PBEsol calculations with SIESTA locate the share of Cd replaced by Mg giving CdO (rock salt) a mean nearest-neighbour distance of 2.12 Å (tolerance 0.01 Å). Calculations are available only at 0, 25, 50, 75 and 100 %.

We begin at 50 % and obtain 2.27 Å.

The result lies above the target. To find the direction, we calculate at 25 % and obtain 2.31 Å.

The direction was wrong. On the opposite side, at 100 %, the result is 2.12 Å.

This is within tolerance, and the search ends.